A search over biaxial strain in the (001) plane for a target strain normal to the plane of CsCaF3 (cubic perovskite)

At which biaxial strain in the (001) plane does CsCaF3 (cubic perovskite) have a strain normal to the plane of -0.962 %, within 0.100 %? We answer this question with PBEsol calculations in VASP. Our runs are limited to the settings -2, -1, +1 and +2 %.

At +1 %, our first run yields -0.468 %. So far the result is too high. We know that a crystal that is stretched in a plane usually gets thinner across it. This points to +2 %, which yields -0.905 %. We reach the target at +2 %, with a result of -0.905 %, after two runs.